Matching a set transverse speed of sound within a group of crystals of two elements

A transverse speed of sound of 2.23 km/s, within 0.10 km/s, is sought among 15 crystals of two elements. Candidates are calculated one after another with CHGNet 0.3.0 in the chgnet package.

Earlier calculations provide the mean nearest-neighbour distance of all candidates. They are collected in the table below.

| candidate | mean nearest-neighbour distance (Å) |
|---|---|
| GaP (R-3m) | 2.3602 |
| HfCd2 (cubic Laves) | 2.9811 |
| MgPd3 (Cu3Au type) | 2.8103 |
| LaSb (rock salt) | 3.2647 |
| Be5Au (F-43m) | 2.2839 |
| CdO (wurtzite) | 2.2310 |
| PtRu2 (CdI2 type) | 2.6548 |
| TaN (WC type) | 2.2383 |
| GaN (wurtzite) | 1.9646 |
| Mg2Pd (antifluorite) | 2.7484 |
| TaW2 (Fmmm) | 2.7436 |
| Gd2O3 (R-3c) | 2.2801 |
| Mg2Sn (antifluorite) | 2.9502 |
| TiO2 (P4_2/mnm) | 1.9654 |
| SiO2 (P6_222) | 1.6229 |

Earlier results for crystals of two elements show that those with a larger mean nearest-neighbour distance mostly have a lower transverse speed of sound. This trend guided the choice of candidates. The first candidate is PtRu2. Its transverse speed of sound is 2.11 km/s. The result is too low. The next crystal, Be5Au, has a smaller mean nearest-neighbour distance of 2.2839 Å. It yields 2.20 km/s. This crystal is the one sought. The search needed two runs in total.